### Which of the crystals of space group Cmmm has the wanted maximum zone-centre phonon frequency without LO shift?

We have 17 crystals of space group Cmmm. We look for one with a maximum zone-centre phonon frequency without LO shift of 194.66 cm⁻¹, within 20.00 cm⁻¹. Each candidate is calculated separately with MACE-MPA-0, using MACE.

The table lists the mean nearest-neighbour distance for each candidate. These values come from earlier calculations.

```
candidate   mean nearest-neighbour distance (Å)
CaMgHfGe2                                 2.745
CoCu2Pt                                   2.602
TaNb3Se8                                  2.554
HfWSi4                                    2.665
Hf2Sn3O10                                 2.090
LiNb2O5                                   2.079
Co5Ir                                     2.507
Ba2SrSn3O9                                2.245
HfFeH2                                    1.932
Ba3ZrHf2O9                                2.274
PtRuO4                                    1.993
Ge2Sn3O10                                 1.961
TaW3Si8                                   2.622
YAl3N4                                    2.095
TaNbO4                                    2.020
HfSiO4                                    1.848
NbW                                       2.794
```

Earlier results for crystals of space group Cmmm show that those with a larger mean nearest-neighbour distance mostly have a lower maximum zone-centre phonon frequency without LO shift. We use this to choose the next candidate.

The search begins with TaW3Si8, which gives 405.72 cm⁻¹. The value exceeds the target. Next is NbW, with a larger mean nearest-neighbour distance, namely 2.794 Å. The calculation gives 207.58 cm⁻¹. This matches the target of 194.66 cm⁻¹, so this crystal is the answer.